## Finding a target maximum atomic spin moment among crystals of space group Immm that contain germanium

Using PBEsol in VASP 6.6.1, we calculate the maximum atomic spin moment of 8 crystals of space group Immm that contain germanium one at a time until one reaches 6.510 μB, within 0.040 μB. Previous calculations supply the volume per atom for all candidates, which the table shows.

```
candidate    volume per atom (Å³)
CrGe2SeS2                  18.506
CrGe2Se2S                  19.469
CrGe2Se3                   20.240
EuZnGe                     21.354
CrGe2S3                    17.712
Mn3Fe6SiGe2                10.886
V3GeS8                     17.758
Mn3Fe6Si2Ge                10.703
```

Earlier results on crystals of space group Immm that contain germanium point to a trend: where the volume per atom is larger, the maximum atomic spin moment is mostly larger. This trend guides the choice. Our first choice, CrGe2S3, yields 3.503 μB. Too low. A larger volume per atom should help, so we try EuZnGe (21.354 Å³) and get 6.518 μB. This crystal meets the requirement, and we end the search.